## Selection of a crystal by longitudinal speed of sound from crystals that contain tungsten

Calculations with CHGNet 0.3.0 in the chgnet package are made for one candidate at a time, to find which of 9 crystals that contain tungsten has a longitudinal speed of sound of 8.175 km/s within 0.100 km/s. Values of the mean atomic mass are known for all candidates and are summarised below.

| candidate | mean atomic mass (u) |
|---|---|
| WMo3O12 (Im-3m) | 41.5 |
| HfWSi2O8 (Pm) | 45.5 |
| W3MoO12 (Cm) | 52.5 |
| MgZnW2O8 (P2) | 48.8 |
| WSi2 (P6_222) | 80.0 |
| TaWO5 (Amm2) | 63.5 |
| Ti3WPb3O12 (R3) | 60.1 |
| ZnCdW2O8 (P2) | 56.1 |
| TiW2 (Fmmm) | 138.5 |

Earlier results for crystals that contain tungsten indicate that a higher mean atomic mass mostly comes with a lower longitudinal speed of sound, and the candidates are chosen with this in mind. As the first candidate, Ti3WPb3O12 is calculated, and its longitudinal speed of sound comes out as 2.909 km/s. The result falls short of the target, and a candidate with a lower mean atomic mass is therefore chosen, namely WMo3O12 (41.5 u). It yields 8.189 km/s. This crystal is therefore the one sought, and the search is ended.